For C (diamond), the mean nearest-neighbour distance is to reach 1.5471 Å, within 0.0010 Å. The biaxial strain in the (001) plane needed for this is found with SCC-DFTB calculations in DFTB+. Runs are available only at -1.6, -0.8, 0, +0.8 and +1.6 %.

The first run, at 0 %, gives 1.5405 Å. The result so far is too low. Since stretching a crystal usually moves its atoms apart, the next setting is +1.6 %. It gives 1.5541 Å.

A straight line through the last two points crosses the target at about +0.78 %. The run at +0.8 %, the nearest setting, gives 1.5473 Å. This lies close enough to the target of 1.5471 Å. The search stops after three runs.